Selecting one of the crystals that contain lead by its net spin moment per atom

We have 9 crystals that contain lead. We want one whose net spin moment per atom is 1.31 μB, give or take 0.05 μB. The net spin moment per atom comes from LDA calculations in CP2K, one crystal after another.

Earlier calculations give the mean nearest-neighbour distance of each candidate:

```
candidate,structure,mean nearest-neighbour distance (Å)
Co3Pb2,R-3m,2.5144
TiZnPbS4,R3m,2.4038
ZrMn2PbO6,R3,1.9809
MnPbI4,R-3m,3.0139
Mn4PbTe4Se,R3m,2.6487
FePbO2,P4/mmm,2.3467
Fe3Pb2,R-3m,2.5606
TiAl2PbO6,P-3m1,1.8906
CaMnPb,P4/nmm,2.9142
```

For crystals that contain lead, a larger mean nearest-neighbour distance mostly means a larger net spin moment per atom. We use this to choose the next candidate.

For Mn4PbTe4Se, the first candidate, the net spin moment per atom is 1.95 μB. This is too high. So the next crystal should have a smaller mean nearest-neighbour distance. We take TiZnPbS4, with mean nearest-neighbour distance 2.4038 Å. It gives 0.00 μB. A straight line through the last two results reaches the target at a mean nearest-neighbour distance near 2.5683 Å. The closest candidate still left is Fe3Pb2 (2.5606 Å), which gives 1.31 μB. So the search ends with this crystal, close enough to 1.31 μB.